The biaxial strain in the (001) plane is sought at which Fe2CoPd (P4/mmm) has a density of states near the Fermi level of 0.795 states/eV per atom, with a tolerance of 0.010 states/eV per atom. Calculations with PBE in Quantum ESPRESSO decide the question. Only the settings -3.6, -2.4, -1.2 and 0 % can be computed.

Run 1: at 0 %, result 0.671 states/eV per atom. With -2.4 %, the next run gives 0.799 states/eV per atom. This setting was chosen because the first run, made at the outermost available setting, gave a value below the target, which leaves settings on one side only. The deviation from 0.795 states/eV per atom is within the tolerance. The search is complete after two runs. By interpolation, the setting for exactly 0.795 states/eV per atom is about -2.32 %.